At which pressure does the volume per atom of Ti4Al2CN (P-3m1) come to 12.961 Å³, within a tolerance of 0.040 Å³? Calculations with PBEsol, carried out in VASP, are used to answer this. Runs were possible at 0, 2.5, 5, 7.5 and 10 GPa only, and the discussion below is confined to these settings.

A first run is made at 5 GPa, yielding 12.855 Å³.

At 0 GPa, the calculation gives 13.255 Å³. This setting was selected because the preceding value was too low and because pressure lowers the volume per atom.

Since the results at 0 GPa and 5 GPa bracket the target, an intermediate setting, 2.5 GPa, is chosen next. The result is 13.047 Å³.

The results for the adjacent settings 2.5 GPa and 5 GPa bracket the target of 12.961 Å³, and no setting lies between them. Since neither result is within the tolerance, the search concludes without success. The best available setting is 2.5 GPa, which gives 13.047 Å³, while linear interpolation places the target at about 3.6 GPa.

The entries below correspond to the runs just described and are given in the order of execution.

```
pressure (GPa)  volume per atom (Å³)
5                             12.855
0                             13.255
2.5                           13.047
```